For HfTiCrN3 (P3m1), the strain along [0001] under uniaxial stress is sought at which the volume per atom comes to 9.591 Å³, with a tolerance of 0.010 Å³. Each run uses PBEsol as implemented in VASP 6.6.1. The available runs are restricted to the settings -2.4, -1.2, 0, +1.2 and +2.4 %.

At 0 %, the first run yields 9.692 Å³. The last value was too high. Because stretching a crystal usually gives it more volume, the search continued at −2.4 %, where the value is 9.587 Å³. With this result the target of 9.591 Å³ is met within the tolerance, and the search ends.